The question for Ga2Au (antifluorite) is at which strain along [001] under uniaxial stress its volume per atom reaches 18.87 Å³, within 0.01 Å³. We answer it with r2SCAN calculations in the unnamed plane-wave code. The settings available for runs are -2.4, -1.2, 0, +1.2 and +2.4 %, and only those.

Our first run is at 0 %. It comes out at 18.93 Å³.

So far the result is too high. We know that stretching a crystal usually gives it more volume, so that points to -2.4 % as the next setting. It gives 18.86 Å³. That result is within the tolerance, which wraps up the search after two runs.